## Bulk modulus across crystals that contain carbon: locating a target value

The search covers 13 crystals that contain carbon, looking for a bulk modulus of 78.4 GPa with a tolerance of 9.0 GPa. Each candidate is calculated separately with PET-OMat-S in UPET. Values of the formation energy, known from earlier calculations, are given for each candidate in the table below.

| candidate | formation energy (eV/atom) |
|---|---|
| Si10GeSnC8 (P1) | 0.2166 |
| TaNbC2 (C2/m) | -0.5856 |
| HfTiAl3C4 (P-6m2) | -0.4809 |
| Zr2HfCN2 (P-3m1) | -1.5673 |
| V2GaC (R3m) | -0.5218 |
| Si3Ge3PbC (R3m) | 0.3669 |
| NbMo2CN2 (P3m1) | -0.5329 |
| SiGe5C2 (P-42m) | 0.4947 |
| Hf2Nb4C3 (C2/m) | -0.5537 |
| TiTaC (P3m1) | -0.6366 |
| SiGe3C (R3m) | 0.4576 |
| Ti3CrCN3 (Pm) | -1.0189 |
| NbV2C (Cmcm) | -0.3624 |

The choice is guided by earlier results for crystals that contain carbon: in these, a higher formation energy mostly comes with a lower bulk modulus. For Zr2HfCN2, the first candidate, the result is 228.8 GPa. The value is too high, which points to a higher formation energy. The next candidate, HfTiAl3C4 at -0.4809 eV/atom, gives 188.2 GPa. This is too high, so a crystal with a higher formation energy is next: Si3Ge3PbC, with 0.3669 eV/atom. It gives 73.2 GPa. This is the crystal sought, and the search ends.